To find the biaxial strain in the (001) plane that gives LiZnP (half-Heusler) a mean nearest-neighbour distance of 2.5102 Å (within 0.0020 Å), we ran a series of PBE calculations in Quantum ESPRESSO. Keep in mind that the calculations are available at -2, -1, 0, +1 and +2 % and at no other settings.

A first calculation at 0 % returns 2.4865 Å. At this point the result is too low. It is known that stretching a crystal usually moves its atoms apart. Following that, the next run uses +1 %, and the value there is 2.4979 Å. The last two runs suggest, by a straight line, a setting of about +2.1 %. At +2 %, the closest available, the result is 2.5107 Å. That meets the target within the tolerance, which ends the search after three runs.